Which of the crystals of space group Im-3m has the wanted bulk modulus

Question: which of 11 crystals of space group Im-3m has a bulk modulus of 214.7 GPa, within 7.0 GPa? Method: PBE in the unnamed plane-wave code, one candidate per run.

Earlier calculations give the formation energy of each candidate. They are listed below.

| candidate | formation energy (eV/atom) |
|---|---|
| W3MoO12 | -2.0608 |
| In7Mo | 0.3285 |
| Ta4Co7Ge6 | -0.2783 |
| Y3ScCu4 | -0.2389 |
| Al3Ru4Ge | -0.5736 |
| La4Mg3Zn | -0.1469 |
| YSc3Cu4 | -0.2534 |
| Li4Mg3Hg | -0.1524 |
| AlRu4Ge3 | -0.3543 |
| Y3ScHg4 | -0.4891 |
| La4MgZn3 | -0.2441 |

For crystals of space group Im-3m, the bulk modulus mostly falls as the formation energy rises. Earlier results show this. The choice of the next candidate follows it. The search starts with Li4Mg3Hg. The result is 27.6 GPa. The value falls short. Moving to a lower formation energy, the next candidate is W3MoO12 (-2.0608 eV/atom). It gives 226.9 GPa. Above the target. The search turns to Al3Ru4Ge, whose formation energy is -0.5736 eV/atom, a higher value. Its result is 211.6 GPa. The search ends with this crystal, after three runs. Its result is within the tolerance.